### Which of the crystals of space group P3m1 that contain copper has the wanted net spin moment per atom

Using PBEsol in GPAW, I went through 8 crystals of space group P3m1 that contain copper one at a time to find one with a net spin moment per atom of 0.736 μB, allowing 0.030 μB. The structures were not relaxed in these runs, as that had already been done with PBE. The table below lists the density of states near the Fermi level of each candidate, taken from earlier calculations.

| candidate | DOS within 0.2 eV of the Fermi level (states/eV per atom) |
|---|---|
| NiCuIr | 1.236 |
| AlCo2Cu | 0.864 |
| FeCuSe2 | 1.044 |
| Co2CuAg | 0.584 |
| InCo2Cu | 0.851 |
| NiCu2Ir | 1.124 |
| CoCuPt | 0.972 |
| CoNiCu | 1.111 |

Among crystals of space group P3m1 that contain copper, earlier results showed density of states near the Fermi level and net spin moment per atom mostly moving in opposite directions: a higher density of states near the Fermi level usually meant a smaller net spin moment per atom. This guided the choice.

I started with Co2CuAg, which gave 0.835 μB. The result was above the target, so the next candidate needed a higher density of states near the Fermi level. I chose InCo2Cu (0.851 states/eV per atom), which gave 0.826 μB. That was too high, so I took a crystal with a higher density of states near the Fermi level next: AlCo2Cu, with a density of states near the Fermi level of 0.864 states/eV per atom. It gave 0.728 μB. With this crystal inside the tolerance, the search was complete after three runs.